At what share of Ga replaced by Al does the lattice parameter b of GaInSe2 (Cm) come to 3.959 Å, within 0.001 Å? To find out, calculations were run with PBE+D3(BJ) in the unnamed plane-wave code. Calculations are available only at the settings 0, 33.3, 66.7 and 100 %.

At 66.7 %, the first calculation yields 3.944 Å.

The value is below the target, and one result alone does not indicate the direction to go. A second run at 0 % gives 3.967 Å.

From the last two runs, a linear estimate puts the target at roughly 23 %. At 33.3 %, the nearest setting available, the result is 3.960 Å.

The result falls within the tolerance, which ends the search after three runs.

All of the runs described so far are collected in the following table in the order in which they were made.

```
share replaced (%)  b (Å)
66.7                3.944
0                   3.967
33.3                3.960
```